Selecting crystals with the wurtzite structure by their maximum zone-centre phonon frequency without LO shift

Calculations with PET-OMat-S in UPET were used to find which of 9 crystals with the wurtzite structure has a maximum zone-centre phonon frequency without LO shift of 377.22 cm⁻¹, within 20.00 cm⁻¹. We calculated one candidate at a time.

The following table reports, for each candidate, the volume per atom obtained in earlier calculations.

| candidate | volume per atom (Å³) |
|---|---|
| LiCl | 20.89 |
| CdO | 17.08 |
| ZnSe | 23.65 |
| AlAs | 23.55 |
| BAs | 14.00 |
| MgS | 23.08 |
| BN | 5.96 |
| CdSe | 29.90 |
| BP | 11.77 |

The search is guided by a trend seen in earlier results for crystals with the wurtzite structure. In these, a larger volume per atom is mostly accompanied by a lower maximum zone-centre phonon frequency without LO shift.

We started with CdSe, which gave 174.42 cm⁻¹. With the result below the target, we turned to AlAs, whose volume per atom of 23.55 Å³ is smaller. It yielded 351.15 cm⁻¹. From the last two results, a linear estimate puts the target at a volume per atom of roughly 22.61 Å³. Among those left, MgS is nearest with 23.08 Å³. It yielded 326.39 cm⁻¹. The value for MgS moved away from the target, which the rule of thumb did not predict. Other factors besides the volume per atom are involved. Since the value was below the target, we chose a crystal with a smaller volume per atom. The choice was LiCl, at 20.89 Å³, which gave 368.52 cm⁻¹. It is therefore the crystal that was looked for. The search required four runs.